Here we look for a crystal among 14 crystals that contain tellurium with a minimum direct gap of 0.35 eV, within 0.06 eV, calculating the minimum direct gap with LDA in CP2K candidate by candidate.

The formation energy of each candidate comes from earlier calculations and is collected in the following table.

\begin{tabular}{lr}
\hline
candidate & formation energy (eV/atom) \\
\hline
KLaTe2 (R-3m) & -1.5024 \\
ZnCdTe2 (P-4m2) & -0.3873 \\
HgPbTe2 (P6\_3mc) & -0.0874 \\
As2Te2S (R3m) & -0.0552 \\
PbTe (rock salt) & -0.3713 \\
Mg3ZnTe4 (P-43m) & -0.7073 \\
MgZnCd2Te4 (Cm) & -0.4793 \\
Zn4Te3Se (P-43m) & -0.4722 \\
MgPbTeSe (R3m) & -0.6881 \\
Zn4Te3Se (Pm) & -0.4678 \\
Bi4Te3S3 (Cm) & -0.2726 \\
GeBi4Te7 (P-3m1) & -0.1813 \\
Ga2TeS2 (I4\_1md) & -0.6519 \\
In4TeSe2S (R3m) & -0.4617 \\
\hline
\end{tabular}

Among crystals that contain tellurium, a higher formation energy has mostly gone with a smaller minimum direct gap in earlier results. That is a useful guide for picking the next candidate. The search starts with PbTe, which gives 0.56 eV. Since the result is above the target, a crystal with a higher formation energy comes next. Bi4Te3S3, at −0.2726 eV/atom, gives 0.32 eV. This crystal is within the tolerance, and the search is complete.